The task is to find, among 11 crystals of space group P4/mmm that contain tin, a crystal whose transverse speed of sound is 1.29 km/s within 0.10 km/s. Each candidate is calculated in turn with PBE, using VASP. Table: volume per atom for each candidate, taken from earlier calculations.

```
candidate,volume per atom (Å³)
LaPd2Sn,21.851
MgSnS2,21.781
ZnSnPF,19.537
CdSnSeS,24.308
Sr2ZrSnO6,14.233
Sr2TiSnO6,13.072
LaIn2Sn,27.663
LaSn2Pb,28.910
LaPt2Sn,21.880
NaLaSn2O6,13.646
Ba2TiSnO6,13.785
```

For crystals of space group P4/mmm that contain tin, earlier results link volume per atom and transverse speed of sound: where the volume per atom is larger, the transverse speed of sound is mostly lower. This trend guides the choice.

For the first candidate, LaPd2Sn, the result is 1.40 km/s. Above the target: the next choice is LaPt2Sn, with a larger volume per atom of 21.880 Å³, giving 1.34 km/s. This crystal is the one sought, and the search ends.